# Progress report: searching beryllium-doped crystals for a given maximum gap near the Fermi level

Among 10 beryllium-doped crystals, I am looking for one with a maximum gap near the Fermi level of 0.582 eV, within 0.040 eV. I calculate the maximum gap near the Fermi level one candidate at a time with PBE in VASP 6.6.1.

Before choosing, I collected the change in volume per atom of each candidate from earlier calculations, as shown in the following table.

| candidate | crystal structure | defect | change in volume (%) |
|---|---|---|---|
| Ga5As4P | I-4 | Be-doped, cell of 30 atoms | -2.113 |
| ScBO3 | R-3c | Be-doped, cell of 30 atoms | 0.995 |
| BP | I-4m2 | Be-doped, +1.5% biaxial strain in the (001) plane, cell of 32 atoms | 0.578 |
| Al3Ga3AsP5 | P1 | Be-doped, cell of 36 atoms | -1.664 |
| Al7As5P2 | R3m | Be-doped, cell of 42 atoms | -1.260 |
| AlAs | zinc blende | Be-doped, cell of 32 atoms | -1.713 |
| Ga3As2P | P3m1 | Be-doped, cell of 24 atoms | -2.683 |
| B3AsN2 | Cm | Be-doped, cell of 36 atoms | 0.136 |
| Al4GaSb2As3 | R3m | Be-doped, cell of 30 atoms | -2.126 |
| Al3SbAs2 | Imm2 | Be-doped, cell of 30 atoms | -2.049 |

Among beryllium-doped crystals, earlier results show that a larger change in volume per atom mostly goes with a larger maximum gap near the Fermi level. I let this guide which candidate to try.

I started with Be-doped BP. Its maximum gap near the Fermi level comes out as 0.976 eV.

Since the result is too high, I moved to Be-doped B3AsN2, whose change in volume per atom is smaller at 0.136 %. The result is 0.563 eV.

This crystal is the one that matches the target of 0.582 eV, so the search is complete.